Among 10 films with (11-20) faces, we looked for one with an ionisation energy of 6.03 eV, allowing 0.05 eV, and evaluated the candidates one by one with LDA in VASP.

For each candidate the band gap is already known from earlier calculations:

| candidate | crystal structure | film | band gap (eV) |
|---|---|---|---|
| Si(11-20) | P6_3/mmc | 7.6 Å, H-capped | 1.6 |
| BaCa2Sb2(11-20) | P-3m1 | 10.2 Å | 1.1 |
| NaLuS2(11-20) | R-3m | 3.8 Å | 3.0 |
| BN(11-20) | wurtzite | 5.1 Å | 3.8 |
| ScZnAlO4(11-20) | R3m | 4.8 Å | 2.9 |
| AlInAsP(11-20) | R3m | 8.1 Å | 1.2 |
| Cd2TeSe(11-20) | P3m1 | 6.6 Å | 1.7 |
| ScInCu2O4(11-20) | P-3m1 | 6.4 Å | 0.7 |
| MgZn2O3(11-20) | P3m1 | 8.0 Å | 1.7 |
| AlIn4As2P3(11-20) | R3m | 8.2 Å | 1.1 |

Earlier results for films with (11-20) faces show that those with a larger band gap mostly have a higher ionisation energy, which guides the choice among these candidates.

1. We started with BN(11-20), which gives 6.80 eV.
2. The result exceeds the target, so the next choice was ScZnAlO4(11-20), with its smaller band gap of 2.9 eV. It gives 6.01 eV.

The target, 6.03 eV, is thus matched within the tolerance, and the search ends with this crystal after two runs.